**Finding the pressure that gives Ge4TeSeS2 (I-4m2) the wanted lattice parameter a**

Task: find the pressure at which the lattice parameter a of Ge4TeSeS2 (I-4m2) reaches 5.577 Å, within 0.010 Å. We answer this with r2SCAN calculations in VASP. You can run the calculation at 0, 2, 4 and 8 GPa, but at no other setting.

The first run is at 0 GPa. It gives 5.634 Å.

With 2 GPa we get 5.577 Å. We chose this setting because the last value was too high and pressure usually shortens the lattice parameters.

This lies within the tolerance. The search took two runs.